Question: at what biaxial strain in the (001) plane is the volume per atom of MgCu2SnS4 (I-4) equal to 20.88 Å³, within 0.02 Å³? Method: PET-MAD-S 1.6 calculations with UPET. Only the settings 0, +1, +2 and +3 % are available for runs.

A first run at 0 % gives 20.63 Å³. The current value is too low. Since stretching a crystal usually gives it more volume, we choose +1 %, and the result is 20.76 Å³.

Draw a straight line through the last two results: it hits the target near +1.9 %. The nearest setting we can use is +2 %, and it gives 20.88 Å³. This is within the tolerance, so the search stops here.